Using the unnamed code with PBEsol, runs at several values of the pressure are made until the change in volume per atom of NaAuRe2O8 (I-4) is within 0.30 % of -10.26 %. Runs are available only at the following settings: 1.5, 3, 4.5 and 6 GPa.

A first run at 4.5 GPa yields -8.32 %. Since the result lies above the target and one run says nothing about the trend, a second run is made at 3 GPa. It yields -6.09 %.

A linear estimate based on the last two runs suggests 5.8 GPa. Since 6 GPa is the nearest setting available, that is where the next run goes. It gives -10.24 %. This result is close enough to the target of -10.26 %, and the search stops after three runs.